Here is our question. At which biaxial strain in the (110) plane does the volume per atom of MnFeNi9Pt (P4mm) reach 10.89 Å³, within 0.02 Å³? We answer it with PBEsol calculations in VASP. Only the following settings can be chosen for a run: -2.4, -1.6, -0.8 and 0 %.

First we try 0 %. We obtain 11.05 Å³. The current value is too high. Here the physics helps, since stretching a crystal usually gives it more volume. The next setting is therefore −1.6 %. It gives 10.83 Å³. A linear estimate from the last two runs points to about −1.16 %. We cannot use that exact value. The closest setting is −0.8 %, and it gives 10.93 Å³. Between −1.6 % and −0.8 % there are no more settings to try. The target of 10.89 Å³ sits between their two results. Both results fall outside the tolerance. We report −0.8 % as the closest, with 10.93 Å³. A straight line through both results meets the target near −1.12 %.